The question is which share of Zn replaced by Ga brings the lattice parameter a of MgZn2O3 (Cm) to 12.120 Å, within 0.007 Å. Calculations with MACE-MPA-0 in MACE 0.3.16 answer it. The set of possible settings is limited to 0, 8.33, 12.5 and 25 %.

Run one is at 12.5 %. It gives 12.037 Å.

This undershoots the target. A second setting, 8.33 %, tests the direction. The result is 12.014 Å.

The linear estimate from the last two runs is about 27.5 %. The closest setting on offer is 25 %. The result is 12.123 Å.

This matches the target within the tolerance. The search ends here.

The table lists every run described above, in the order made.

\begin{tabular}{lr}
\hline
share replaced (\%) & a (Å) \\
\hline
12.5 & 12.037 \\
8.33 & 12.014 \\
25 & 12.123 \\
\hline
\end{tabular}